The question is at what pressure the band gap of HgH4C3I2N (P-1) equals 1.357 eV, give or take 0.040 eV. Each run is an rVV10 calculation in the unnamed code. The choice is limited to 0, 2, 4 and 8 GPa. Settings in between can't be run.

The first run, at 0 GPa, gives 1.890 eV. We started at the end of the range, and the result came out too high. That leaves settings on one side only. Next is 2 GPa, which gives 1.560 eV. A straight line through the last two runs reaches the target at about 3.2 GPa. The nearest available setting is 4 GPa, which gives 1.382 eV. That matches 1.357 eV within the tolerance, so no more runs are needed.